### Target mean nearest-neighbour distance of CsGeI2Br (Pmmm): scan over biaxial strain in the (001) plane

At which biaxial strain in the (001) plane does the mean nearest-neighbour distance of CsGeI2Br (Pmmm) come to 3.1341 Å, within 0.0020 Å? Runs with r2SCAN in VASP 6.6.1 were made to find out. The set of settings was fixed in advance at -1, 0, +1 and +2 %, so runs could be made at these values only.

The search began at 0 %, which gave 3.1196 Å. The next setting, +2 %, was chosen on the side indicated by the fact that stretching a crystal usually moves its atoms apart, as the value so far was too low. It gave 3.1425 Å. A linear estimate from the last two runs put the target at about +1.3 %. The run was made at +1 %, the nearest available, and gave 3.1345 Å. The result fell within the tolerance, and no further runs were needed.